At what pressure does the density of states near the Fermi level of TiReSeS3 (P3m1) reach 0.71 states/eV per atom within 0.01 states/eV per atom? Runs with rev-vdW-DF2 in CP2K settle this. All structures were first relaxed with PBE+D3(BJ) and then used for these calculations. Calculations are available only at 0, 1.5, 3 and 6 GPa, so the answer must be chosen from these settings.

A first calculation at 1.5 GPa yields 0.68 states/eV per atom. The result lies below the target, but one run cannot tell which way the setting should move. A run at 0 GPa gives 0.64 states/eV per atom. The last two points, joined by a straight line, meet the target at roughly 2.6 GPa. The closest available setting is 3 GPa, with a result of 0.71 states/eV per atom. With 0.71 states/eV per atom at 3 GPa, the target of 0.71 states/eV per atom is met after three runs.